**Searching crystals that contain arsenic for a given band gap**

The aim is to find, among 15 crystals that contain arsenic, a crystal with a band gap of 1.45 eV within 0.09 eV. Candidates are calculated one after another with GLLB-SC in GPAW. The crystal structures had been relaxed with PBE before these calculations. The candidates and their known values of the mean atomic mass are given below.

```
candidate	mean atomic mass (u)
ZnSnAsP (Cc)	72
Al3As2P (P3m1)	44
AlGa3In4As2P6 (Pm)	64
BAs (zinc blende)	43
AlBAs2 (R3m)	47
HfTl2As2S6 (P-3)	84
AlGaIn2As4 (Fmm2)	78
RuOsAs4 (P2/m)	98
Ga2AsP (P-4m2)	61
Al4AsP3 (Amm2)	34
Ga3AsP2 (I-4m2)	58
Ga2AsP (Cm)	61
LiAsF6 (R-3)	24
SrZn2As2 (P-3m1)	74
GaInAsP (Pmn2_1)	73
```

The choice here is guided by earlier results for crystals that contain arsenic: a higher mean atomic mass mostly comes with a smaller band gap.

We start with Ga3AsP2, which gives 1.86 eV.

Too high. A higher mean atomic mass should help, so Ga2AsP (Cm) (61 u) comes next and yields 1.51 eV.

That matches the target of 1.45 eV, so this is the crystal that was sought.